A search among crystals of space group Imma for a given density

A density of 8.487 g/cm³, within 0.300 g/cm³, is sought among 13 crystals of space group Imma, calculating the candidates one by one with LDA in SIESTA 5.4.2. The mean atomic mass of each candidate is already known and is listed below.

| candidate | mean atomic mass (u) |
|---|---|
| HfVW | 138 |
| ZrVW | 109 |
| WMoO6 | 47 |
| MgAl2O4 | 20 |
| ZnCdSiO4 | 39 |
| AlCuPt | 95 |
| SnSO | 56 |
| ZnCdGeO4 | 45 |
| MgAlGaO4 | 26 |
| SrCaF4 | 34 |
| MgZnSnO4 | 39 |
| BaPbO3 | 79 |
| TiSnTe4 | 113 |

Earlier results for crystals of space group Imma show that those with a higher mean atomic mass mostly have a higher density. The choice of candidate follows this rule.

The first candidate is SnSO, with a density of 5.069 g/cm³. The result is too low, which points to a higher mean atomic mass. The next candidate is therefore AlCuPt, with a mean atomic mass of 95 u, and it gives 12.243 g/cm³. A straight line through the two latest results suggests a mean atomic mass near 75 u. The remaining crystal closest to it is BaPbO3 (79 u), with a result of 8.346 g/cm³. The crystal sought is thus found, its value meeting the target of 8.487 g/cm³ within the tolerance.